The question was which of 10 crystals of space group P3m1 has a degree of spin polarisation near the Fermi level of 16 %, within 1 %. The degree of spin polarisation near the Fermi level had to be calculated with r2SCAN in GPAW for one candidate at a time. The calculations used crystal structures that had previously been relaxed with PBE+D3(BJ).

Below is the mean atomic mass of every candidate, which did not need to be calculated:

<table>
<tr><th>candidate</th><th>mean atomic mass (u)</th></tr>
<tr><td>YMoSe3</td><td>84.35</td></tr>
<tr><td>NbVTeS3</td><td>61.27</td></tr>
<tr><td>Re2TeSeS2</td><td>107.19</td></tr>
<tr><td>ReMoSeS3</td><td>76.22</td></tr>
<tr><td>VMoSeS3</td><td>53.67</td></tr>
<tr><td>VAsBr</td><td>68.59</td></tr>
<tr><td>TiReSeS3</td><td>68.20</td></tr>
<tr><td>ReWTeS3</td><td>98.97</td></tr>
<tr><td>ReWSeS3</td><td>90.87</td></tr>
<tr><td>Re2TeS3</td><td>99.37</td></tr>
</table>

To choose the next candidate, I relied on earlier results for crystals of space group P3m1: those with a higher mean atomic mass mostly show a lower degree of spin polarisation near the Fermi level. For YMoSe3, the first candidate, the result was 27 %. That is too high, so I took a crystal with a higher mean atomic mass next: ReWTeS3, with a mean atomic mass of 98.97 u. It gave 50 %. This went against the rule of thumb: with ReWTeS3, the value moved further from the target. Evidently the mean atomic mass is not the only factor, and I continued. To bring the value down, the next crystal needed a higher mean atomic mass. I took Re2TeSeS2, with 107.19 u, and the result was 16 %. This is the crystal sought. The search took three runs in total.